### Finding the strain along [100] under uniaxial stress that gives SiC (Cm) a target mean nearest-neighbour distance

We want to find the strain along [100] under uniaxial stress at which SiC (Cm) has a mean nearest-neighbour distance of 1.751 Å, give or take 0.001 Å. The runs use AM05 in SIESTA 5.4.2. The settings available for a run are -0.8, 0, +0.8 and +1.6 %, and nothing in between.

Our first setting is +1.6 %, which gives 1.754 Å. The result so far is too high. Since stretching a crystal usually moves its atoms apart, the next run moves to 0 %, which gives 1.748 Å. A straight line through the last two runs reaches the target at about +0.80 %. The nearest available setting is +0.8 %, which gives 1.751 Å. This meets the target within the tolerance. The search took three runs in total.